## Finding the biaxial strain in the (0001) plane at which AlBiO3 (R3c) reaches the wanted strain normal to the plane

My goal was a strain normal to the plane of 0.840 % for AlBiO3 (R3c), within 0.070 %, by adjusting the biaxial strain in the (0001) plane. I did the calculations in VASP 6.6.1 at the r2SCAN level. I can't choose the setting freely. The runs can be done at -2, -1, +1 and +2 % and at no other values.

At -1 %, the first result was 0.412 %. The last result was too low, and since a crystal that is stretched in a plane usually gets thinner across it, -2 % was the sensible next setting. That run gave 0.850 %. This is close enough to 0.840 %, and the search ended with that run. From an interpolation between the runs, I'd put the point of exactly 0.840 % at roughly -1.98 %.